Worked exercise: from a list of 10 crystals that contain selenium, identify one with a longitudinal speed of sound of 2.57 km/s, give or take 0.04 km/s. The calculations use PET-MAD-S 1.6 in UPET and are done one by one.

The table lists the candidates together with their mean atomic masses, which are already known.

| candidate | structure | mean atomic mass (u) |
|---|---|---|
| Li2SeC2SN2 | Pm | 22.12 |
| Cu2AgSbSe4 | I-42m | 84.08 |
| Hf2Ti2SeS7 | Cm | 63.01 |
| MgPb3Te2Se2 | R3m | 132.38 |
| Zn5Te2Se3 | Imm2 | 81.90 |
| Ba2MgWSe6 | Fm-3m | 95.66 |
| Zn2Pb3Te4Se | C2/m | 134.17 |
| Ba3GeSe4 | Pm-3m | 100.06 |
| HgCdSe2 | R3m | 117.74 |
| BaTiAg2Se4 | I222 | 89.60 |

Previous results for crystals that contain selenium suggest that a higher mean atomic mass generally accompanies a lower longitudinal speed of sound. The choice of candidate is guided by this.

Starting with HgCdSe2, the calculation gives 3.14 km/s.

That is too high, so we turn to a crystal with a higher mean atomic mass: Zn2Pb3Te4Se, whose mean atomic mass is 134.17 u. It gives 2.57 km/s.

So this is the crystal we were seeking, and no further candidates need be examined.